This search looks for the biaxial strain in the (001) plane at which the density of HfTi2CN2 (I4mm) hits 8.583 g/cm³ to within 0.030 g/cm³, using PBEsol as implemented in VASP. The setup allows runs at -2.4, -1.2, 0, +1.2 and +2.4 % and at nothing in between.

At 0 % the result is 8.434 g/cm³. The value so far is too low. Since stretching a crystal usually lowers its density, the next setting to try is -1.2 %, which gives 8.592 g/cm³. That is close enough to 8.583 g/cm³ to count, so the search ends after two runs. By interpolation between the runs, 8.583 g/cm³ exactly corresponds to about -1.13 %.